Finding a crystal with a wanted minimum direct gap among crystals of two elements

Sought: a crystal among 8 crystals of two elements with a minimum direct gap of 4.3 eV, to within 0.1 eV. Calculations use HSE06 in VASP 6.6.1, one candidate after another. Geometries come from a prior relaxation with r2SCAN+rVV10. Each candidate comes with a known mean atomic mass:

```
candidate  structure  mean atomic mass (u)
TiS2          P6_3mc                    37
GaS             R-3m                    51
BS              R-3m                    21
SnS2          P6_3mc                    61
InS             R-3m                    73
AlS             R-3m                    30
ZnSe          P4/nmm                    72
GeSe            P3m1                    76
```

Among crystals of two elements, a higher mean atomic mass mostly goes with a smaller minimum direct gap, according to earlier results. The choice of candidate follows this.

GaS comes first. Its minimum direct gap is 2.6 eV. The value falls short, so the next candidate has a lower mean atomic mass: BS (21 u), giving 4.3 eV. This crystal meets the target within the tolerance, which ends the search.